The search concerned 9 crystals that contain silicon. A minimum direct gap of 3.388 eV, with a tolerance of 0.100 eV, was to be found, and the candidates were calculated one at a time at the PBEsol level with PySCF 2.15.1. The geometries used were obtained from a preceding relaxation with r2SCAN. The mean atomic mass was available for every candidate in advance and is tabulated below.

```
candidate	structure	mean atomic mass (u)
Si3Ge	P3m1	39.2
Si2SnC3	P6_3mc	35.2
Si2GeC3	P6_3mc	27.5
TaIrSi	half-Heusler	133.8
Si2PbC3	P6_3mc	49.9
SiC	P3m1	20.0
SiC	P6_3mc	20.0
TaAlSiGeO8	I-4m2	36.4
SiGe	R-3m	50.4
```

Among crystals that contain silicon, a higher mean atomic mass has mostly been found together with a smaller minimum direct gap in earlier results. The choice of the next candidate is guided by this.

The calculations began with Si3Ge, whose minimum direct gap came out as 0.638 eV. Since the last result was too low, a candidate with a lower mean atomic mass was taken. For SiC (P6_3mc) (20.0 u), 3.394 eV was obtained. This crystal is therefore the one that was sought, and the search is ended.